## The mean nearest-neighbour distance of ZrHfTiN3 (P-6m2) as a function of biaxial strain in the (0001) plane

This section follows a search for the biaxial strain in the (0001) plane at which the mean nearest-neighbour distance of ZrHfTiN3 (P-6m2) equals 2.1959 Å within 0.0010 Å, using PET-OMAD-S in UPET. It is worth keeping in mind that the runs are limited to a fixed set of settings, namely -1, -0.5, 0, +0.5 and +1 %.

The search begins at +0.5 %, where the value is 2.2014 Å.

As stretching a crystal usually moves its atoms apart, and the present value is too high, the search moves towards -0.5 %. With this setting we obtain 2.1902 Å.

The linear estimate from the last two runs is about +0.01 %. The nearest available setting is 0 %, and there the value is 2.1958 Å.

This agrees with the target within the tolerance, which concludes the search.